Calculations with r2SCAN in VASP are used to determine the strain along [0001] under uniaxial stress at which Mg4ZnHgAs4 (P3m1) attains a density of 5.413 g/cm³, to within 0.007 g/cm³. Runs are possible at no settings other than -4.5, -3, -1.5 and 0 %, so the question can be answered only to within the spacing of this set.

A first calculation at 0 % yields 5.282 g/cm³. It is known that stretching a crystal usually lowers its density. With the current value too low, this fixes the side on which the search must continue, and the run with -3 % returned 5.374 g/cm³. The last two runs, joined by a straight line, suggest that the target is reached at about -4.3 %. We therefore take -4.5 %, the nearest setting, and obtain 5.417 g/cm³. With this value inside the tolerance, the search comes to an end.